Searching crystals that contain fluorine for a target minimum direct gap

Which of 11 crystals that contain fluorine has a minimum direct gap of 7.22 eV, within 0.20 eV? We calculate the minimum direct gap one candidate at a time with RPBE in SIESTA.

Here are the candidates together with their known mean atomic mass.

| candidate | mean atomic mass (u) |
|---|---|
| KCaF3 (cubic perovskite) | 27.2 |
| KZnF3 (cubic perovskite) | 32.3 |
| RhF3 (R-3c) | 40.0 |
| NaCaF3 (cubic perovskite) | 24.0 |
| AlF3 (R-3c) | 21.0 |
| CaPdF6 (R-3) | 32.6 |
| InBiF4 (Cmmm) | 66.6 |
| BaPbCl2F2 (R-3m) | 75.6 |
| PdPtF8 (C2) | 45.3 |
| CsLaNF (R3m) | 76.2 |
| MgZrF6 (Fm-3m) | 28.7 |

In earlier results for crystals that contain fluorine, mean atomic mass and minimum direct gap mostly move in opposite directions: a higher mean atomic mass tends to mean a smaller minimum direct gap.

For CsLaNF, the first candidate, we obtain 1.80 eV. With the result below the target, the next choice is KZnF3, which has a lower mean atomic mass of 32.3 u. Its result is 5.16 eV. Too low. We move to AlF3, whose mean atomic mass is lower at 21.0 u, and get 7.30 eV. This crystal is the one we were looking for, and the search stops here.